Using rVV10 in the unnamed plane-wave code, we search 8 sheets that contain tellurium for one with an interlayer binding energy of 0.405 J/m², allowing a deviation of 0.008 J/m². Candidates are calculated one at a time.

We start from the layer spacing of each candidate, which earlier calculations have already provided:

| candidate | form | layer spacing (Å) |
|---|---|---|
| SnSb2Te4 | parallel, Te over Te | 15.1228 |
| BiSbTeSe2 | parallel, Se over Se | 10.8557 |
| SnBiSbTe4 | turned 180°, Te over Bi | 14.2936 |
| As2Te2S | parallel, Te over Te | 10.4150 |
| GePbTeSe2 | parallel, Se over Te | 9.9901 |
| WTeSe | turned 180°, Se over W | 6.8706 |
| GaGeSbTe4 | turned 180°, Te over Ga | 14.1560 |
| GeBi2Te3Se | turned 180°, Se over Bi | 14.2138 |

Among sheets that contain tellurium, earlier results suggest that the interlayer binding energy is mostly lower when the layer spacing is larger. The search makes use of this trend.

The first candidate is GaGeSbTe4, with an interlayer binding energy of 0.438 J/m². The value lies above the target. We therefore choose a crystal with a larger layer spacing, namely SnSb2Te4 (15.1228 Å), which gives 0.249 J/m². The linear estimate from the last two results is a layer spacing of about 14.3248 Å. The closest remaining candidate is SnBiSbTe4, with 14.2936 Å, and it yields 0.400 J/m². This crystal is the one we were looking for, so the search ends after three runs.